Search over share of Ga replaced by Al for a target lattice parameter a of GaIr (CsCl type)

At which share of Ga replaced by Al does the lattice parameter a of GaIr (CsCl type) reach 3.013 Å, within 0.002 Å? This is determined by calculations with PBEsol in VASP. The available settings are limited to 0, 25, 75 and 100 %.

The search begins at 0 %, which gives 3.021 Å. 75 % was chosen next, because the first run, made at one end of the range, had given a value that was too high and left settings on only one side. It gave 2.998 Å. A straight line through the last two runs reaches the target at about 26 %. The nearest available setting, 25 %, gives 3.014 Å. This is within the tolerance, and the search ends.